The search looks among 15 films that contain selenium for one with an ionisation energy of 5.46 eV, within 0.05 eV. Each candidate is calculated in turn with PBEsol in Quantum ESPRESSO.

The following table shows the band gap for each candidate, taken from earlier calculations.

<table>
<tr><th>candidate</th><th>crystal structure</th><th>film</th><th>band gap (eV)</th></tr>
<tr><td>ZnCd3Se4(010)</td><td>Cm</td><td>4.2 Å</td><td>2.25</td></tr>
<tr><td>Pb2SeS(11-20)</td><td>P3m1</td><td>10.1 Å</td><td>1.40</td></tr>
<tr><td>Cd3Se2S(11-20)</td><td>P-3m1</td><td>7.9 Å</td><td>0.57</td></tr>
<tr><td>Mg2HgTe2Se(100)</td><td>Imm2</td><td>9.0 Å</td><td>1.47</td></tr>
<tr><td>Ge2SnTe2Se(11-20)</td><td>P3m1</td><td>6.3 Å</td><td>0.33</td></tr>
<tr><td>Y6Sc3Al3Se4O14(11-20)</td><td>–</td><td>8 Å, Se at the surface</td><td>2.52</td></tr>
<tr><td>Be3HgSe2S2(11-20)</td><td>R3m</td><td>9.1 Å</td><td>1.36</td></tr>
<tr><td>Cd5Se2S3(11-20)</td><td>R3m</td><td>6.3 Å</td><td>1.61</td></tr>
<tr><td>Pb3Se2S(100)</td><td>Immm</td><td>8.5 Å</td><td>1.08</td></tr>
<tr><td>CdHg4Te4Se(11-20)</td><td>R3m</td><td>6.8 Å</td><td>0.80</td></tr>
<tr><td>MgZn2Te2Se(010)</td><td>Imm2</td><td>6.4 Å</td><td>1.43</td></tr>
<tr><td>CdSnTeSe(11-20)</td><td>R3m</td><td>4.3 Å</td><td>1.40</td></tr>
<tr><td>Pb3SeS2(10-10)</td><td>P-3m1</td><td>11.0 Å</td><td>0.75</td></tr>
<tr><td>Hg2SeS(010)</td><td>Cm</td><td>4.3 Å</td><td>1.42</td></tr>
<tr><td>Mn2SeS(11-20)</td><td>P3m1</td><td>4.0 Å</td><td>0.27</td></tr>
</table>

The search was guided by earlier results for films that contain selenium. In these, the ionisation energy is mostly higher where the band gap is larger. Pb3Se2S(100) is calculated first. Its ionisation energy comes out as 4.63 eV. This is too low. A crystal with a larger band gap is next. This is Cd5Se2S3(11-20), with a band gap of 1.61 eV. It gives 5.76 eV. By a linear estimate, the target lies at a band gap of about 1.47 eV. The nearest candidate left is Mg2HgTe2Se(100) (1.47 eV). It gives 5.49 eV. This crystal is the one sought. The search needed three runs in total.